We searched 14 crystals of space group Pmn2_1 for one with a volume per atom of 22.785 Å³, within 0.500 Å³. Each candidate was calculated in turn with r2SCAN+rVV10 in the unnamed code.

For each candidate, the table gives the known mean atomic mass.

```
candidate	mean atomic mass (u)
InHO2	37.0
CoAuSi2	78.0
RuTeSe	102.5
Sn2SeS	87.1
SnO	67.4
PtSnSb	145.2
AuSnSb	145.8
NiPtSiGe	88.6
NiSnSb	99.7
TiV2WO10	35.3
Ge2SeS	64.1
HgSO4	49.4
MgZnO2	30.4
WMoO6	47.0
```

For crystals of space group Pmn2_1, earlier results show that the volume per atom is mostly larger where the mean atomic mass is higher. The search made use of this. NiSnSb was calculated first. It gives 20.500 Å³. The result falls short of the target. RuTeSe, with its higher mean atomic mass of 102.5 u, gives 20.541 Å³. To raise the result, we chose PtSnSb, whose mean atomic mass is higher (145.2 u). This gives 23.247 Å³. This crystal meets the target of 22.785 Å³, and the search ends.